Lattice parameter a of Sc2TiBiO6 (R32) as a function of pressure

Calculations with PBE in VASP were used to determine the pressure at which the lattice parameter a of Sc2TiBiO6 (R32) reaches 5.6024 Å, within 0.0020 Å. No settings other than 0, 2, 4 and 6 GPa were considered in the calculations.

At 0 GPa, the first run yields 5.6177 Å. The next run used 2 GPa, which gave 5.6013 Å. This setting was chosen on the side indicated by physics, since pressure usually shortens the lattice parameters and the preceding value was too high.

The target 5.6024 Å is thereby reached within the tolerance, and no further runs were made. An interpolation between the runs gives about 1.87 GPa for exactly 5.6024 Å.